Using r2SCAN in the unnamed plane-wave code, I looked for the biaxial strain in the (001) plane that brings the density of SrCaTi2O6 (Cmmm) to 4.52 g/cm³, to within 0.01 g/cm³. Keep in mind that we can run it at -2, -1, 0, +1 and +2 %, and at no other setting.

I started at 0 %, which gave 4.57 g/cm³. Up to now the value is too high. It is known that stretching a crystal usually lowers its density. Following that, the search moves on to +1 %, where the result is 4.51 g/cm³. That meets the target within the tolerance, so there was no need to go further. In all, the search used two runs.